Which of 14 crystals that contain vanadium has a maximum zone-centre phonon frequency without LO shift of 868.58 cm⁻¹, within 20.00 cm⁻¹? We answer this by calculating the maximum zone-centre phonon frequency without LO shift with PBE in CP2K, one candidate after the other. We start from the volume per atom of the candidates, taken from earlier calculations and collected in the table below.

| candidate | structure | volume per atom (Å³) |
|---|---|---|
| TaV3C4 | Pm-3m | 9.66 |
| TiVGe2 | Pmm2 | 15.54 |
| TiVC2 | P4/mmm | 9.51 |
| VMoSi2 | Pmmm | 13.75 |
| VRuSi2 | P4/mmm | 12.86 |
| TaVC2 | P4/mmm | 10.21 |
| Li2NbVO6 | R3 | 10.49 |
| VN | WC type | 8.62 |
| BiVO4 | P2/m | 13.32 |
| TiVSi2 | Pmmm | 13.76 |
| VAl3 | I4/mmm | 14.75 |
| TiVGe4 | F222 | 15.70 |
| HfVSi2 | Pmmm | 15.29 |
| VAlOs2 | Heusler | 13.62 |

The search is guided by a trend seen in earlier results for crystals that contain vanadium. Those with a larger volume per atom mostly have a lower maximum zone-centre phonon frequency without LO shift.

We start with BiVO4, which gives 677.04 cm⁻¹.

That is too low, so the next candidate has a smaller volume per atom: Li2NbVO6, with 10.49 Å³. It gives 865.74 cm⁻¹.

Its result is within the tolerance, so the search stops here with this crystal as the answer.